The aim here is to find the share of N replaced by As that gives AlGa2N3 (Pm) a mean nearest-neighbour distance of 2.1688 Å, within 0.0300 Å. I ran the calculations with PBEsol in the unnamed code. The available settings are 0, 33.3, 66.7, 83.3 and 100 %. No runs are possible between or beyond these values.

My first run was at 33.3 %. It gave 1.9975 Å. The result lies below the target, but one run says nothing about the direction, so I added a run at 66.7 %. That gave 2.1590 Å. Since this lies within the tolerance, no further runs were needed. The search took two runs in total.